### Matching a target substitution energy within a set of point defects in crystals that contain bismuth

Our target is a substitution energy of -2.07 eV, within 0.20 eV, among 10 point defects in crystals that contain bismuth. Candidates are calculated one at a time with r2SCAN in the unnamed plane-wave code. We start from the change in volume per atom values of the candidates, which earlier calculations have already provided.

```
candidate,crystal structure,defect,change in volume (%)
BiFeO3,R3c,"Co-doped, cell of 30 atoms",-0.659
CaCdBiF,P4/nmm,"Sn-doped, cell of 32 atoms",-0.396
Bi2SeO2,I4/mmm,"Au-doped, cell of 25 atoms",6.287
AlIn3BiAs3,Amm2,"Se-doped, cell of 32 atoms",-1.123
BaBiO3,R-3,"Pb-doped, cell of 30 atoms",-0.738
InBiO3,R3c,"Ge-doped, cell of 40 atoms",-0.226
SrAgBiSe3,P2_1/m,"Hf-doped, cell of 24 atoms",-2.531
SrBi2O6,P-31m,"S-doped, cell of 27 atoms",3.299
Li3Bi,Fm-3m,"Pb-doped, cell of 32 atoms",6.281
Ba6Bi3O2,I4/mmm,"Si-doped, cell of 33 atoms",-1.083
```

We are guided by earlier results for point defects in crystals that contain bismuth, in which a larger change in volume per atom mostly came with a higher substitution energy. The first candidate is Se-doped AlIn3BiAs3, with a substitution energy of -1.39 eV. Being above the target, this calls for a candidate with a smaller change in volume per atom. Hf-doped SrAgBiSe3, at -2.531 %, gives -2.02 eV. This is within the tolerance of the target value, so this crystal is the one we were looking for, found after two runs.